Runs with PET-OMat-S in UPET determine at which strain along [100] under uniaxial stress the mean nearest-neighbour distance of Sr2PbO4 (Pbam) comes to 2.3105 Å, within 0.0007 Å. Calculations are available only at -1.5, -0.75, 0, +0.75 and +1.5 %.

At 0 %, the first run yields 2.3162 Å. As the value is too high and stretching a crystal usually moves its atoms apart, the next run uses -0.75 %. The result is 2.3106 Å. This lies within the tolerance, and the search is complete.